We search 13 crystals that contain gallium for a minimum direct gap of 2.5 eV, allowing a tolerance of 0.1 eV. Each candidate is treated individually with Quantum ESPRESSO at the AM05 level. Structural relaxation preceded the present calculations and was carried out with PBE.

The candidates and their known mean atomic mass are listed as follows.

```
candidate           mean atomic mass (u)
Y3GaN4 (P3m1)                         49
Al2GaN3 (P3m1)                        28
Ga4As3P (R3m)                         67
AlGa3O6 (Cm)                          33
GaAl3N4 (P3m1)                        26
GaTlTeSe (Fmmm)                      120
GaBPN (R3m)                           31
AlGa4P5 (I-4m2)                       46
ScAlGa2O6 (R3)                        31
Al2GaBN4 (Pm)                         24
YGa2N3 (P3m1)                         45
Al3Ga2Sb4As (Imm2)                    78
Ga2O3 (P-3m1)                         37
```

For crystals that contain gallium, prior data suggest that the mean atomic mass and the minimum direct gap move in opposite directions: a higher mean atomic mass mostly coincides with a smaller minimum direct gap. This relation is used to guide the search.

1. The first candidate is AlGa4P5, with a calculated minimum direct gap of 1.5 eV.
2. The value lies below the target. The next candidate, GaAl3N4, has a lower mean atomic mass of 26 u and gives 3.1 eV.
3. The linear estimate based on the preceding two results gives a mean atomic mass of roughly 34 u. We therefore calculate AlGa3O6 (33 u), the closest remaining candidate, and obtain 2.5 eV.

This identifies the crystal sought, and no further candidates need to be examined.